# Picking a crystal with a set work function from films with (110) faces that contain strontium

The question is which of 8 films with (110) faces that contain strontium has a work function of 2.486 eV, within 0.050 eV. To answer it, the work function is calculated with PBEsol in GPAW 26.7.0, one candidate after the other.

Below, the mean nearest-neighbour distance of each candidate is given as found in earlier calculations.

\begin{tabular}{lrrr}
\hline
candidate & crystal structure & film & mean nearest-neighbour distance (Å) \\
\hline
SrB6(110) & Pm-3m & 14.8 Å & 1.877 \\
SrHf5(110) & P2/m & 5.6 Å & 2.898 \\
Sr2Ca5(110) & – & 14 Å, Sr at the surface & 3.820 \\
SrSi2(110) & I4\_1/amd & 10.9 Å & 2.594 \\
Ba3Sr(110) & Fm-3m & 6.8 Å & 4.040 \\
SrZn2N2(110) & P2/m & 5.1 Å & 2.033 \\
SrGa2CdPd(110) & P4/nmm & 6.6 Å & 2.689 \\
SrIn2PbTe4(110) & – & 13 Å, Sr at the surface & 3.087 \\
\hline
\end{tabular}

The choice here is guided by earlier results for films with (110) faces that contain strontium: a larger mean nearest-neighbour distance mostly comes with a smaller work function. First in line is SrGa2CdPd(110), with a calculated value of 3.624 eV. Since the value is too high, we turn to Sr2Ca5(110), with a larger mean nearest-neighbour distance of 3.820 Å. The result is 2.625 eV. Next comes Ba3Sr(110), whose mean nearest-neighbour distance of 4.040 Å is closest to the linear estimate of 3.977 Å. Its result is 2.476 eV. The result is close enough to 2.486 eV, so this crystal is the one the search was looking for.